My aim in this section is to find the pressure at which Li2TaNbO6 (P4/m) attains a lattice parameter a of 5.376 Å, to within 0.005 Å. The calculations were done with MACE-MPA-0, using MACE. The available data are limited to the settings 0, 2, 4, 6 and 8 GPa.

The run at 0 GPa, with which I began, gives 5.437 Å.

The search has so far produced a value that is too high. As pressure usually shortens the lattice parameters, the setting to try next is 4 GPa. Its result is 5.379 Å.

The result falls within the tolerance, and two runs were enough to reach it.